## Search over pressure for a chosen volume per atom of AlCu2Ag (P3m1)

The aim was to find the pressure at which the volume per atom of AlCu2Ag (P3m1) reached 13.305 Å³, within 0.040 Å³. This was determined by calculations with SevenNet-l3i5 in SevenNet 0.13.0. The runs were restricted to the following settings: 0, 2.5, 5 and 7.5 GPa.

Starting at 0 GPa, the calculation returned 14.085 Å³. The result up to this point was too high. Because pressure lowers the volume per atom, the setting was changed to 2.5 GPa. This gave 13.803 Å³.

From the last two runs, a linear estimate placed the target at roughly 6.9 GPa. The nearest setting available was 7.5 GPa, which gave 13.322 Å³. The result lay within the tolerance around the target of 13.305 Å³, so no further run was made.